Which of 15 nitrogen interstitials has a defect formation energy of 2.66 eV, within 0.10 eV? I calculate the defect formation energy with PBEsol in the unnamed code, one candidate at a time. The table shows the maximum shift of a host atom of the candidates, taken from earlier calculations.

| candidate | crystal structure | defect | max. shift of a host atom (Å) |
|---|---|---|---|
| ZrHfCN | P4/mmm | N interstitial, cell of 33 atoms | 0.22 |
| PtIrSiGe | Pmc2_1 | N interstitial, cell of 33 atoms | 0.41 |
| MgGeSbN | P3m1 | N interstitial, cell of 37 atoms | 0.57 |
| Si2Ge3SnN8 | Pm | N interstitial, cell of 29 atoms | 0.50 |
| FeP | Pnma | N interstitial, cell of 33 atoms | 0.52 |
| Al | fcc | N interstitial, cell of 37 atoms | 0.12 |
| MgHf2IN3 | P4/mmm | N interstitial, cell of 29 atoms | 0.46 |
| HfTa2Si6 | C222 | N interstitial, cell of 37 atoms | 0.30 |
| ScIrAs | P-62m | N interstitial, cell of 28 atoms | 0.35 |
| LaIn2N3 | P-3m1 | N interstitial, cell of 25 atoms | 0.40 |
| AlNi | CsCl type | N interstitial, cell of 33 atoms | 0.40 |
| Fe | bcc | N interstitial, cell of 33 atoms | 0.33 |
| Sc3GeN2 | P6_3/mmc | N interstitial, cell of 37 atoms | 0.20 |
| Al7Ni | I4/mmm | N interstitial, cell of 33 atoms | 0.09 |
| CuAu5Sn6 | R-3 | N interstitial, cell of 25 atoms | 0.39 |

For nitrogen interstitials, earlier results suggest that the defect formation energy is mostly higher where the maximum shift of a host atom is larger. I let this guide the search.

First I calculate the N interstitial in MgHf2IN3, which gives 1.53 eV.

Too low, so the next candidate should have a larger maximum shift of a host atom. I pick the N interstitial in FeP, with 0.52 Å, which gives 2.65 eV.

That matches the target of 2.66 eV, and I stop after two runs.